We look for a minimum direct gap of 1.788 eV, within 0.100 eV, among 10 crystals of four elements. The minimum direct gap is calculated with M08-HX in VASP, one candidate at a time. The crystal structures were relaxed beforehand with a different method, r2SCAN. For each candidate we already know the mean atomic mass. The table lists it.

| candidate | structure | mean atomic mass (u) |
|---|---|---|
| CuCNO | P6_3mc | 26.4 |
| Ga4SbAs2P | R3m | 72.7 |
| Zn4Te2SeS | P3m1 | 78.5 |
| Hg4Te2SeS | P3m1 | 146.1 |
| Cd4Te2SeS | P3m1 | 102.0 |
| In4SbAs2P | R3m | 95.2 |
| Al4SbAs2P | R3m | 51.3 |
| In2CdGeAs4 | I-42m | 89.3 |
| CuSeCN | P6_3mc | 42.1 |
| CuCSN | P6_3mc | 30.4 |

Earlier results for crystals of four elements link the two properties the opposite way: a higher mean atomic mass mostly comes with a smaller minimum direct gap. This holds for crystals of four elements, and we use it to guide the choice.

We start with Ga4SbAs2P. The result is 2.941 eV. That is too high. So next we pick a crystal with a higher mean atomic mass: Cd4Te2SeS, at 102.0 u. It gives 3.175 eV. Cd4Te2SeS moved us away from the target. The mean atomic mass alone does not decide the result. The search continues. We are above the target. So we look for a higher mean atomic mass. Hg4Te2SeS, at 146.1 u, gives 1.844 eV. This is the crystal we were looking for.